Looking through crystals that contain lithium for the right mean nearest-neighbour distance

Which of these 13 crystals that contain lithium has a mean nearest-neighbour distance of 2.03 Å, within 0.04 Å? I calculated the mean nearest-neighbour distance one candidate at a time with PET-OMat-S in UPET. Here is the known mean atomic mass for every candidate:

| candidate | structure | mean atomic mass (u) |
|---|---|---|
| LiCuPbN2 | P-4m2 | 61 |
| NaLiSe | half-Heusler | 36 |
| Li2CdSnSe4 | I-42m | 70 |
| Li2Pd2PtSN8 | C2/m | 40 |
| Li2CuSn | F-43m | 49 |
| LiMgP | P-62m | 21 |
| Li2AlCuAs2 | R3m | 42 |
| LiH | rock salt | 4 |
| Li4ZrTiSi2O10 | P4mm | 21 |
| LiBiS2 | P4/mmm | 70 |
| NaLi3Ge8N12 | Cm | 33 |
| LiScMn2O4 | Pmmm | 28 |
| LiInSn | half-Heusler | 80 |

Earlier results for crystals that contain lithium show that those with a higher mean atomic mass mostly have a larger mean nearest-neighbour distance as well. That guides which candidate to try.

Candidate 1 is LiMgP, with a mean nearest-neighbour distance of 2.56 Å.

Too high. Going to a lower mean atomic mass, I picked LiH (4 u), which gives 2.00 Å.

That matches the target of 2.03 Å, and the search is done after two runs.